### A crystal with the wanted band gap among crystals that contain indium

Here is the search for a band gap of 0.94 eV, within 0.05 eV, among 10 crystals that contain indium. Each candidate was calculated in turn with rVV10 in VASP. The crystal structures were relaxed with r2SCAN before these calculations. The table gives the mean atomic mass, known beforehand, for each candidate.

| candidate | structure | mean atomic mass (u) |
|---|---|---|
| Ga2InAg3S6 | C2/m | 64.2 |
| MgGaInO4 | R3m | 39.0 |
| GaInCdO4 | R3m | 51.6 |
| LaInAg2Se2O2 | P4mm | 82.4 |
| InGaZnO4 | R3m | 44.8 |
| GaInCuO4 | R3m | 44.6 |
| Al2GaIn2P5 | R3m | 50.8 |
| InMoO4 | Cmmm | 45.8 |
| YIn3 | Cu3Au type | 108.3 |
| Ba3Al2In2 | Immm | 99.4 |

The guide here was a trend from earlier results for crystals that contain indium, in which a higher mean atomic mass mostly comes with a smaller band gap.

The first candidate was Ba3Al2In2, and its band gap came out as 0.00 eV.

To bring the value up, I chose Ga2InAg3S6, with a lower mean atomic mass of 64.2 u, and it gave 0.80 eV.

Drawing a straight line through the last two points suggests a mean atomic mass of roughly 58.0 u. The closest remaining candidate is GaInCdO4, at 51.6 u, which gave 0.70 eV.

For GaInCdO4 the result went the opposite way from what the mean atomic mass suggested, so the mean atomic mass is not the only factor. With the result too low, InGaZnO4 came next because of its lower mean atomic mass (44.8 u). It gave 1.25 eV.

A straight line through the last two results puts the target at a mean atomic mass of about 48.6 u. Of the candidates left, Al2GaIn2P5 comes nearest (50.8 u), and it gave 0.97 eV.

Since this is within the tolerance, this crystal is the answer, found after five runs.